**Thickness of a film with (11-20) faces as a means to set the mean nearest-neighbour distance of MgBe2As2 (P-3m1)**

The target is a mean nearest-neighbour distance of 2.29 Å ± 0.01 Å for MgBe2As2 (P-3m1). The required thickness of a film with (11-20) faces is found from r2SCAN runs in VASP. The accessible settings are restricted to 3.8, 7.5, 11.3 and 15.1 Å.

A first calculation at 11.3 Å yields 2.34 Å. A second point is needed, as the value is too high and its trend unknown. At 15.1 Å, it is 2.35 Å. The last step moved the wrong way. The next run, at 3.8 Å, gives 2.29 Å. With this result within tolerance, the search for 2.29 Å ends.